Finding the share of Ba replaced by Pb that gives BaSe (rock salt) the density I want

To find the share of Ba replaced by Pb at which BaSe (rock salt) has a density of 5.766 g/cm³ (within 0.200 g/cm³), I ran a series of PBEsol calculations with VASP. Runs are only possible at 0, 25, 50, 75 and 100 %, so the answer has to come from one of those settings.

The first run, at 75 %, gives 7.389 g/cm³. That is higher than wanted. To find out in which direction to move, a second run was done at 25 %, with the result 5.786 g/cm³. That is within the tolerance of the target, so the search stops here.